Calculations with PBEsol in VASP were run on one candidate at a time to find which of 13 crystals of three elements had a refractive index of 1.505, within 0.030.

For each candidate, minimum direct gap was available from earlier calculations and is shown here.

```
candidate         structure  minimum direct gap (eV)
NbTl3Se4              I-43m                     1.85
NaYF4                  R-3m                     6.78
Rb4HCl3              P4/mmm                     3.45
NaLiBr2              P4/mmm                     4.37
Mg2SeS                P-4m2                     2.71
Ag2SiF6               Fm-3m                     2.53
LiMgN          half-Heusler                     2.44
Ti2GeO6                  C2                     3.86
CaZnO2                 C2/m                     2.90
LiH2N                   I-4                     3.44
LiCdF3     cubic perovskite                     4.39
KHF2                 I4/mcm                     7.12
HfSnO4                 Pmmn                     1.93
```

The choice was guided by earlier results for crystals of three elements: in most of them, a larger minimum direct gap came with a lower refractive index. The first candidate was LiH2N, with a refractive index of 1.685. To bring the value down toward the target, Ti2GeO6 was taken next for its larger minimum direct gap of 3.86 eV. The result was 1.851. Against the rule of thumb, the value for Ti2GeO6 lay further from the target, so minimum direct gap was not all that counted. More candidates followed. Since the last result exceeded the target, NaLiBr2 was tried next, as its minimum direct gap of 4.37 eV was larger. It gave 1.785. The last two results, joined by a straight line, suggested a minimum direct gap of about 6.53 eV. The next run was therefore for NaYF4, at 6.78 eV, and gave 1.492. Its result lay close enough to the target of 1.505, so this was the crystal that was looked for.